The goal is a strain normal to the plane of -0.8 %, within 0.1 %, for Si2GeC (Cm). The setting to adjust is the biaxial strain in the (001) plane, and each run uses PBEsol in VASP. You may choose from -1.5, -0.75, +0.75 and +1.5 %, and no other settings are possible.

The first run, at +0.75 %, gives -0.5 %.

So far the result is too high, and it is known that a crystal that is stretched in a plane usually gets thinner across it. The search therefore continues with +1.5 % and obtains -1.0 %.

The search ends without a match. The settings +0.75 % and +1.5 % are next to each other among those available, and -0.8 % falls between their results, but neither result is within the tolerance. The nearest is +1.5 % at -1.0 %, and a linear interpolation puts the target at roughly +1.20 %.